Thickness of a film with (110) faces required for a target minimum direct gap of InP (zinc blende)

Target: a minimum direct gap of 1.12 eV for InP (zinc blende), within 0.05 eV, set by thickness of a film with (110) faces. Runs use LDA in SIESTA 5.4.2. The crystal structures were relaxed beforehand with PBEsol. Calculations are available only at 4.2, 8.4, 12.5 and 16.7 Å.

The first run, at 4.2 Å, gives 2.03 eV. Since the first run, at an extreme setting, came out too high, only the settings on one side remain. Setting 12.5 Å follows and gives 1.15 eV. At 12.5 Å, 1.15 eV meets the target of 1.12 eV, after two runs.